Aim: a crystal among 12 crystals of space group P-3m1 that contain palladium with a mean nearest-neighbour distance of 2.493 Å, within 0.010 Å. Method: SevenNet-l3i5 in SevenNet 0.13.0, one candidate at a time.

The mean atomic mass is already known for each candidate:

| candidate | mean atomic mass (u) |
|---|---|
| MnPd9Pt2 | 117 |
| CoPd | 83 |
| CuPd | 85 |
| PdRu | 104 |
| Al3Pd2 | 59 |
| CoCu2Pd3Sn6 | 101 |
| CuPd5Sn6 | 109 |
| Co3Ni2Pd | 67 |
| NiPd | 83 |
| NiAu2PdSn4 | 129 |
| PdPt2 | 166 |
| Pd2Pt | 136 |

In earlier results for crystals of space group P-3m1 that contain palladium, the ones with a higher mean atomic mass have mostly shown a larger mean nearest-neighbour distance. This guides which candidate I try next.

My first calculation is for NiPd. It gives 2.536 Å. The last value is too high. I continue with Co3Ni2Pd, whose mean atomic mass of 67 u is lower, and get 2.488 Å. With this crystal the target is met, and I end the search after two runs.